**Finding the biaxial strain in the (001) plane that gives MnFeCoPd (Amm2) a chosen in-plane stress**

We want the in-plane stress of MnFeCoPd (Amm2) to come to 6.86 GPa, give or take 0.90 GPa, by changing the biaxial strain in the (001) plane. Each run is a calculation with PBE in VASP 6.6.1. Only the following settings are available for runs: -3, -1.5, +1.5 and +3 %.

We begin at +1.5 % and obtain 3.93 GPa. The value so far is too low. Since more stretching needs more tensile stress, the next setting should be +3 %. The run at +3 % gives 7.05 GPa. This result is close enough to the target of 6.86 GPa, and we stop here after two runs.